Crystals that contain selenium screened for a target maximum zone-centre phonon frequency without LO shift

The question is this. Which of 10 crystals that contain selenium has a maximum zone-centre phonon frequency without LO shift of 310.42 cm⁻¹, within 10.00 cm⁻¹? The maximum zone-centre phonon frequency without LO shift is calculated for one candidate at a time, with PET-OMat-S+D3(BJ) in UPET 0.3.1.

The table gives the mean atomic mass of each candidate. These values are known in advance.

| candidate | structure | mean atomic mass (u) |
|---|---|---|
| In3Se2S | Cm | 89.1 |
| Mo2TeSeS2 | Cm | 77.1 |
| Sb4Te3Se3 | C2/m | 110.7 |
| ZrSn3Se5S3 | Pm | 78.2 |
| Mg3Te2Se | P3m1 | 67.8 |
| K4PbSeC | R3m | 64.9 |
| GaInSe2 | P-6m2 | 85.6 |
| GaInSe2 | Pm | 85.6 |
| Bi2TeSe | P3m1 | 156.1 |
| InSe | R3m | 96.9 |

For crystals that contain selenium, earlier results indicate that the mean atomic mass and the maximum zone-centre phonon frequency without LO shift tend to move in opposite directions. This informs which candidate to try. We begin with In3Se2S. The result is 286.13 cm⁻¹. Too low. We move to a lower mean atomic mass and select GaInSe2 (P-6m2), with 85.6 u. There the value is 285.69 cm⁻¹. This result for GaInSe2 (P-6m2) runs against the rule of thumb. Other factors besides the mean atomic mass play a part. The search proceeds. To bring the result up, I went to ZrSn3Se5S3, which has a lower mean atomic mass (78.2 u). Its result was 313.02 cm⁻¹. With this result the target is met. The search ends here.